Which pressure brings the density of Fe2CoNi (Heusler) to 8.784 g/cm³ within 0.020 g/cm³? Runs with PBEsol in VASP answer this. The available settings are 0, 3, 6 and 12 GPa. No other settings can be run.

At 0 GPa, the first run gives 8.666 g/cm³. The value so far is too low. Since pressure raises the density, the next setting is 3 GPa. It gives 8.789 g/cm³.

The value is close enough. The search ends after two runs. Exactly 8.784 g/cm³ would need about 2.88 GPa, by interpolation between runs.